## Target mean nearest-neighbour distance of LiNbO3 (R-3c) and the corresponding pressure

The task is to find the pressure at which the mean nearest-neighbour distance of LiNbO3 (R-3c) reaches 1.84 Å, to within 0.01 Å. Calculations with LDA in SIESTA are used to answer it. For this study, calculations are possible at 0, 5, 10 and 20 GPa and at no other setting.

The first run, at 0 GPa, gives 1.95 Å. The value so far is too high. Since pressure usually brings the atoms closer together, the next setting is 10 GPa, on the side this indicates. It gives 1.88 Å.

Drawing a straight line through the two most recent results puts the target near 15.7 GPa. At 20 GPa, the closest available setting, the result is 1.84 Å. That is close enough to the target, and the search stops at this point.